Al2BN3 (P3m1): setting the lattice parameter a by pressure

This section looks for the pressure that brings the lattice parameter a of Al2BN3 (P3m1) to 2.930 Å within 0.003 Å. Each run is a WC calculation in SIESTA 5.4.2. The available settings are 0, 3, 6, 9 and 12 GPa. Nothing in between can be computed.

Starting at 9 GPa, we obtain 2.906 Å. It helps to remember that pressure usually shortens the lattice parameters. Our value is too low, so 6 GPa is the next setting on the right side, and it gives 2.918 Å.

A linear estimate from the last two runs points to about 3.0 GPa. We take 3 GPa, the closest available setting, and get 2.931 Å. The result lies within the tolerance, which completes the search.